For PtSn3Se2S6 (Cm) I look for the pressure at which the minimum direct gap comes to 0.957 eV, within 0.004 eV, using r2SCAN+D3(BJ) calculations in GPAW 26.7.0. Runs are possible at 0, 1, 2 and 3 GPa, and at no other settings.

My first calculation is at 1 GPa. It gives 0.986 eV.

The result lies above the target, and a second run is needed to find the direction. At 0 GPa it comes out at 0.955 eV. That is within the tolerance, so I stop here.